Question: at which pressure does the maximum zone-centre phonon frequency without LO shift of HgO (C2/c) reach 564.7 cm⁻¹, within 0.9 cm⁻¹? Answered by calculations with r2SCAN+D3(BJ) in the unnamed code. Runs can be made only at 0, 1.5, 3, 4.5 and 6 GPa.

Starting at 0 GPa: 582.2 cm⁻¹. Since the first run already sat at an end of the range and came out too high, every remaining candidate lies on one side of it. Next: 1.5 GPa. Result: 576.7 cm⁻¹. The linear estimate is about 4.8 GPa, and the nearest setting available is 4.5 GPa. It gives 567.7 cm⁻¹. Estimate (straight line, last two runs): 5.5 GPa. Available setting closest to it: 6 GPa, with 564.2 cm⁻¹. That meets the target of 564.7 cm⁻¹ within the tolerance, so no further run is needed.